Search among crystals that contain copper for a given bulk modulus

Target: bulk modulus of 105.00 GPa, within 3.00 GPa, among 10 crystals that contain copper. Method PET-MAD-S 1.6, program UPET, one candidate per run. The table below lists the volume per atom for each candidate, as obtained in earlier calculations.

```
candidate   structure  volume per atom (Å³)
Cu4IBr3         P-43m                  23.7
Cu4SbAs          P4mm                  15.1
LuCuPF            R3m                  15.1
InCuAg5Sn          Pm                  17.8
AlCuSeS           P-4                  19.9
Ta2Al5Cu       P4/mmm                  15.3
AlCuTe2           R3m                  27.5
Ca2Cu2AsP       P-6m2                  19.1
Al2CuRh          C2/m                  13.6
CuAg3      Cu3Au type                  16.0
```

Earlier results for crystals that contain copper show that those with a larger volume per atom mostly have a lower bulk modulus. This trend, which holds for crystals that contain copper, was used to guide the choice.

Al2CuRh is calculated first: 135.59 GPa.

Above target, hence a candidate with a larger volume per atom: InCuAg5Sn (volume per atom 17.8 Å³) gives 82.37 GPa.

Linear estimate: volume per atom about 16.0 Å³. The closest remaining candidate is CuAg3, at 16.0 Å³. Result: 96.43 GPa.

Below target, hence a candidate with a smaller volume per atom: LuCuPF (volume per atom 15.1 Å³) gives 106.24 GPa.

With this result the search ends, since this crystal is the one being looked for.